Search over biaxial strain in the (10-10) plane for Zr6MnTe2 (P-62m). Target maximum atomic spin moment: 1.01 μB within 0.04 μB. Each run is a PBE calculation in VASP. The choice is limited to -3, -1.5, 0, +1.5 and +3 %. Runs at other settings are not possible.

The search starts at 0 %, which gives 1.44 μB. The value lies above the target. A second run at −1.5 % should show the direction. It gives 1.25 μB. A straight line through the last two runs reaches the target at about −3.4 %. The nearest available setting is −3 %. It gives 0.99 μB. Done. −3 %, with 0.99 μB. Total: three runs.